### Search over biaxial strain in the (0001) plane for a chosen mean nearest-neighbour distance of AlGa2As3 (P3m1)

This search looks for the biaxial strain in the (0001) plane at which the mean nearest-neighbour distance of AlGa2As3 (P3m1) equals 2.4667 Å within 0.0004 Å. Each run is a PBEsol calculation in GPAW. Only the following settings can be used for a run: -1.5, 0, +1.5 and +3 %.

Starting at 0 %, I get 2.4608 Å. So far the result has been too low. Stretching a crystal usually moves its atoms apart, which is why I chose +3 % for the next run. The result was 2.4678 Å. Since the target falls between the values at 0 % and +3 %, I try +1.5 % next and get 2.4660 Å. Between the neighbouring settings +1.5 % and +3 % the result passes 2.4667 Å, but it lands within the tolerance at neither. The nearest result is 2.4660 Å, at +1.5 %. A straight-line estimate places the target at about +2.1 %.

I collect all of the runs in the following table, in the order in which they were made.

```
strain (%)  mean nearest-neighbour distance (Å)
0                                        2.4608
3                                        2.4678
1.5                                      2.4660
```